We searched among 11 films that contain bromine for one with a band gap of 1.92 eV, within 0.10 eV, calculating the band gap with PBEsol in GPAW 26.7.0 for one candidate at a time.

Earlier calculations provide the mean nearest-neighbour distance for each candidate, and these values are collected in the following table.

```
candidate          crystal structure                               film  mean nearest-neighbour distance (Å)
Cs2Ga2Br3Cl3(110)               Fmm2                             15.0 Å                               2.6985
MgSn2Br6(10-10)                P-31m                             18.5 Å                               2.7265
Cd2AsBr(11-20)                  P3m1                              6.7 Å                               2.5790
Cs2BrCl(11-20)                  R-3m                              7.5 Å                               3.4301
YTlBr4(010)                     Cmmm                              5.2 Å                               2.8427
CsRbSiI5Br(010)                 Imm2                              7.9 Å                               2.8409
RbBr(001)                  rock salt                              6.8 Å                               3.3739
RbK2Br3(001)                       –             10 Å, K at the surface                               3.3163
Sr2BrCl3(010)                      –            13 Å, Br at the surface                               2.8676
Si3GeBr(010)                       –  13 Å, H-capped, Br at the surface                               2.3220
AgBi2S3Br(010)                P2_1/m                              8.0 Å                               2.5553
```

For films that contain bromine, a larger mean nearest-neighbour distance has mostly been found alongside a larger band gap in earlier results, which informed the order in which candidates were examined. For the first candidate, Cd2AsBr(11-20), we obtain a band gap of 1.11 eV. The value falls short of the target, and we therefore selected MgSn2Br6(10-10), whose mean nearest-neighbour distance of 2.7265 Å is larger. Its calculation gives 1.85 eV. Its value matches the target of 1.92 eV within the tolerance, so this is the crystal that was sought.